The aim here is to find which of 13 crystals of space group R3m that contain nitrogen has a minimum optical phonon frequency of 51.07 cm⁻¹ within 3.00 cm⁻¹, calculating the minimum optical phonon frequency with PET-MAD-S 1.6 in UPET 0.3.1 for one candidate at a time.

For each candidate, the bulk modulus is already known from previous calculations and is shown below.

| candidate | bulk modulus (GPa) |
|---|---|
| ZnGeN2 | 159.33 |
| YSc2InN4 | 176.15 |
| InTlPN | 81.18 |
| Zr4HfCN4 | 207.98 |
| HfTi4CN4 | 248.25 |
| ZrTi2Nb2N5 | 239.66 |
| In4AsP2N | 70.62 |
| YSc2In2N5 | 180.75 |
| Al3GaInN5 | 182.14 |
| Al2PN | 121.66 |
| Sc2AlGaN4 | 228.81 |
| AlGa4As3N2 | 94.98 |
| BaSrBrN | 43.05 |

For crystals of space group R3m that contain nitrogen, previous results indicate that the minimum optical phonon frequency is mostly higher when the bulk modulus is higher, and the search made use of this.

The first candidate is In4AsP2N, whose minimum optical phonon frequency comes out as 37.47 cm⁻¹. The value is too low, which points to a crystal with a higher bulk modulus, and AlGa4As3N2, whose bulk modulus is 94.98 GPa, yields 50.36 cm⁻¹. With a result of 50.36 cm⁻¹, AlGa4As3N2 meets the target of 51.07 cm⁻¹, and the search ends after two runs.